The biaxial strain in the (001) plane that brings the minimum direct gap of In2Ge2O7 (Fd-3m) to 1.80 eV ± 0.02 eV is sought, using LDA in Quantum ESPRESSO. The available settings are limited to -2, -1, 0, +1 and +2 %. No other values can be run.

Run 1 is at 0 %: 1.65 eV.

The result falls short of the target. A second run at −2 %, to find the direction, gives 1.79 eV. This is close enough to 1.80 eV. The search is complete.